This section searches 12 aluminium-doped crystals that contain oxygen for one with a change in volume per atom of 0.553 %. A deviation of 0.100 % is allowed. Each candidate is calculated separately with PBEsol in the unnamed code. Earlier calculations give the distance to the site's neighbours for every candidate. We collect them in the following table.

| candidate | crystal structure | defect | mean distance to neighbours (Å) |
|---|---|---|---|
| ScGa2InO6 | R3 | Al-doped, cell of 40 atoms | 1.977 |
| MgZn2O3 | I-4m2 | Al-doped, −2.4% biaxial strain in the (001) plane, cell of 54 atoms | 1.800 |
| ZnGa2O4 | spinel | Al-doped, cell of 28 atoms | 1.836 |
| MgZnO2 | Pmn2_1 | Al-doped, cell of 32 atoms | 1.802 |
| MgZn4O5 | C2/m | Al-doped, cell of 30 atoms | 1.971 |
| LuScSi2O7 | C2 | Al-doped, cell of 44 atoms | 1.756 |
| MgCdSn2O6 | R3 | Al-doped, cell of 40 atoms | 1.956 |
| MgZn4CdO6 | Cm | Al-doped, cell of 24 atoms | 1.818 |
| SiGeO4 | Cmmm | Al-doped, −1.5% biaxial strain in the (001) plane, cell of 48 atoms | 1.869 |
| TiSiN2O | Cc | Al-doped, cell of 30 atoms | 1.833 |
| Mg3MnO4 | C2/m | Al-doped, cell of 48 atoms | 1.982 |
| GaInO3 | P6_3/mmc | Al-doped, cell of 40 atoms | 1.990 |

The choice of candidate follows earlier results. For aluminium-doped crystals that contain oxygen, the change in volume per atom mostly falls as the distance to the site's neighbours rises.

First, Al-doped Mg3MnO4 is calculated. The result is −0.758 %.

The value lies below the target. A crystal with a smaller distance to the site's neighbours is therefore next. This is Al-doped SiGeO4, at 1.869 Å. The result is 0.539 %.

This crystal meets the target. No further candidates need to be checked.